The biaxial strain in the (0001) plane required for a given band gap of WMoS4 (P-6m2)

The aim is to establish the biaxial strain in the (0001) plane for which the band gap of WMoS4 (P-6m2) lies within 0.03 eV of 0.65 eV. To this end, runs at several settings were made with LDA in FLEUR. These calculations start from structures that had been relaxed with PBE+D3(BJ). It should be understood that results can be obtained solely at 0, +1.5, +3 and +4.5 %.

At 0 %, the starting point, the result is 0.73 eV. A value that is too high at the extreme setting used first confines the search to one side. Accordingly, the next run is made at +3 % and gives 0.39 eV. Since the results at 0 % and +3 % lie on either side of the target, a setting between them, +1.5 %, is chosen next. The value obtained is 0.65 eV. This value lies within the tolerance, so no further runs are needed.

The runs described above are listed below in the order in which they were carried out.

| strain (%) | band gap (eV) |
|---|---|
| 0 | 0.73 |
| 3 | 0.39 |
| 1.5 | 0.65 |